**Which of the crystals of four elements came closest to the wanted density**

In this example we had 15 crystals of four elements and wanted to find one with a density of 9.0 g/cm³, within 0.3 g/cm³. We calculated the density with PET-MAD-S 1.6 in UPET, one candidate at a time.

The table below lists the mean atomic mass of each candidate, which was already known before the search.

```
candidate          mean atomic mass (u)
Al2W4CN (P-3m1)                     102
InBSbP (Pmm2)                        70
SrHfZn6Ge3 (P-6)                     80
Ga3InAsP3 (Amm2)                     61
Ta2Mo2CN3 (P3m1)                     76
B6As2PN3 (P31m)                      24
TiNbSi2Ge2 (C2)                      57
AlIn3P2N2 (Cmm2)                     58
ScAl2InN4 (R-3m)                     34
AlGaIn2As4 (P3m1)                    78
Ba2SrPt3Sb3 (R32)                   146
TaNb3Bi2As2 (Cm)                    128
AgPdSnSb (P3m1)                     114
ZrTaSiGe (Pmm2)                      93
Al4GaSbAs4 (R3m)                     60
```

Our choice was guided by earlier results for crystals of four elements. In those, a higher mean atomic mass had mostly come with a higher density. Our first calculation was for B6As2PN3, which gave 4.2 g/cm³. The result was below the target. We therefore picked SrHfZn6Ge3, with a higher mean atomic mass of 80 u, and got 7.4 g/cm³. The last value was too low, so we looked for a higher mean atomic mass. With 93 u, ZrTaSiGe fit, and it gave 8.9 g/cm³. The value lay within the tolerance, so this crystal was the one, and the search was complete after three runs.